The question is which biaxial strain in the (111) plane gives Ba2CaOsO6 (Fm-3m) a volume per atom of 14.85 Å³, within 0.03 Å³. It is answered by calculations with PBEsol, carried out in VASP 6.6.1. Calculations are available only at the following settings: 0, +0.75, +1.5 and +2.25 %.

The search begins at +1.5 %, which gives 14.77 Å³.

Because stretching a crystal usually gives it more volume, a value that is too low points the search towards +2.25 %, where the result is 14.90 Å³.

Between the adjacent settings +1.5 % and +2.25 % the result passes through the target of 14.85 Å³, but neither value is within the tolerance, so no setting is found. Of the two, +2.25 % comes closest, at 14.90 Å³. By linear interpolation the target corresponds to approximately +1.96 %.